Question: which share of Te replaced by Se brings the lattice parameter a of Te (P3_121) to 7.3667 Å, within 0.0300 Å? Method: LDA in GPAW. Calculations can be run at 0, 33.3, 66.7, 83.3 and 100 % and at no other settings.

Starting at 100 % gives a value of 6.7984 Å. An extreme setting was tried first. The value it gave was too low. Only one direction is left open. With 83.3 %, the value is 6.8782 Å. Not far enough yet. The next setting is 66.7 %, further in the same direction. It gives 6.9380 Å. Still short of the target, though the last step helped. The search goes on to 33.3 %. There the value is 7.1821 Å. A linear estimate from the last two runs puts the target near 8 %. The run is made at 0 %, the closest available setting. The result is 7.3686 Å. This lies close enough to the target of 7.3667 Å. The search stops after five runs.